The task was to find a crystal with a minimum direct gap of 3.4 eV, within 0.1 eV, among 13 crystals that contain gallium. Calculations used PBE in FLEUR, one crystal after another. We did not relax the structures here. That had been done earlier with PBEsol. The mean atomic mass was already known for every candidate. It is listed below.

```
candidate	structure	mean atomic mass (u)
AlGa5N6	P3m1	38.30
Al2GaP3	I-4m2	36.10
Sc2GaN3	P-3m1	33.61
NbGaO4	P-4m2	37.77
Al3Ga2BN6	P31m	26.27
Sc3Ga2N5	C2/m	34.43
GaAlN2	Pmn2_1	31.18
SrGaSnH	P3m1	69.27
AlGa3P4	Pmm2	45.01
Ga4AsP3	P-43m	55.84
Sc2GaN3	I4/mmm	33.61
GaAlN2	P4/nmm	31.18
Ga3AlN4	P-43m	36.52
```

We relied on a trend seen in crystals that contain gallium. Where the mean atomic mass was higher, the minimum direct gap was mostly smaller. The next candidate was picked on that basis.

First came Ga4AsP3. Its minimum direct gap was 1.3 eV. Too low. The next candidate needed a lower mean atomic mass. Al3Ga2BN6 had 26.27 u and gave 3.4 eV. The crystal matched the target. We stopped here.